The question is which pressure gives NaBr (rock salt) a band gap of 4.022 eV, with a tolerance of 0.010 eV. Runs with LDA in FLEUR settle it. The geometries rest on PBEsol, with which we relax each crystal before the calculations reported here. Our calculations admit no settings other than 0, 0.5, 1, 1.5 and 2 GPa.

We begin at 0 GPa and obtain 3.868 eV. An extreme setting starts the search, and its result falls short of the target. This leaves candidates on one side only. Among them, 0.5 GPa comes next and gives 3.934 eV. From a linear estimate through the last two points, the target lies at about 1.17 GPa. At 1 GPa, the closest available setting, the calculation gives 3.995 eV. We continue in the same direction, since the last step does not go far enough, and run at 1.5 GPa. This gives 4.052 eV. No available setting meets the target of 4.022 eV. It lies between the results for the neighbouring settings 1 GPa and 1.5 GPa, but both miss the tolerance. The search reports 1 GPa as the closest, with 3.995 eV, and a linear interpolation places the target at about 1.24 GPa.